Screening of crystals of space group P1 for a given band gap

Which of 15 crystals of space group P1 has a band gap of 4.226 eV, within 0.200 eV? Candidates are run in turn with r2SCAN in VASP 6.6.1. The formation energy of each candidate is known from earlier calculations and is listed below.

```
candidate	formation energy (eV/atom)
AlGa3Te2Se2S2	-0.74
Hg2GeSnSb3P	0.05
Si14Ge4SnC	0.10
ZnAg2HgAs2S6	-0.30
TaNb5O15	-2.92
Ga2In2SbAsP2	-0.33
ZnCd5W2N8	-0.18
Al2GaSbAsP	-0.46
Mg3CdSi2Ge2N8	-0.92
Si3SnSe7S	-0.50
ZnCd8Hg3Se10S2	-0.63
ZrHf2SnO8	-3.36
LuScSiGeO7	-3.15
Ba4SnPb3S8	-1.54
PtSn3P2	-0.27
```

Among crystals of space group P1, a higher formation energy has mostly gone with a smaller band gap in earlier results, and the search uses this to choose the next candidate.

1. Run 1: Mg3CdSi2Ge2N8, 2.940 eV.
2. Too low. Moving to a lower formation energy, Ba4SnPb3S8 (-1.54 eV/atom) is calculated and yields 1.698 eV.
3. The result for Ba4SnPb3S8 moved away from the target, against the rule of thumb. Formation energy is therefore not the only factor. The search continues. Since the result is below target, ZrHf2SnO8 is chosen for its lower formation energy of -3.36 eV/atom. It gives 4.206 eV.

This crystal meets the target, and no further candidates need to be checked.